### Matching the band gap of AlN (wurtzite) to a target by changing the biaxial strain in the (0001) plane

The aim is to find the biaxial strain in the (0001) plane at which AlN (wurtzite) has a band gap of 5.561 eV, to within 0.040 eV. Calculations use LAK in VASP 6.6.1. Calculations can be done at -2, -1, 0, +1 and +2 % only.

At -2 %, the first run gives 5.737 eV.

The first run used a setting at one end of the range. Its result was too high. Only settings on one side remain, so the next run uses -1 %. It gives 5.579 eV. This lies within the tolerance. The search stops here, after two runs.